**Finding a target minimum direct gap among crystals that contain tellurium**

Goal: a minimum direct gap of 0.555 eV, to within 0.100 eV. The candidates are 10 crystals that contain tellurium. LDA calculations in GPAW 26.7.0 are run for one at a time. The geometry was not relaxed here. That step used r2SCAN beforehand. The mean atomic mass of each candidate is already known:

| candidate | structure | mean atomic mass (u) |
|---|---|---|
| InCu2BTe4 | I-4 | 95 |
| MgZnCd3Te5 | Cm | 106 |
| Ge5Te4S | Cm | 91 |
| Zn2Cd3HgTe6 | Cm | 120 |
| BeTeO4 | I-4 | 33 |
| Cs2TeCl6 | Fm-3m | 67 |
| Zn2CdTe3 | Cmc2_1 | 104 |
| Mg3Cd3Te4S2 | Pm | 82 |
| PbTeO3 | P2_1/m | 77 |
| MgSnTeSe | Ima2 | 87 |

For crystals that contain tellurium, earlier results help. When the mean atomic mass is higher, the minimum direct gap is mostly smaller. The choice follows this trend. First up: BeTeO4, with a minimum direct gap of 3.227 eV. That is too high. So a crystal with a higher mean atomic mass comes next: Ge5Te4S, whose mean atomic mass is 91 u. It gives 0.696 eV. Draw a straight line through the last two results. It reaches the target near a mean atomic mass of 94 u. The closest remaining candidate is InCu2BTe4 (95 u), which gives 0.606 eV. It meets the tolerance. This crystal is the answer, found after three runs.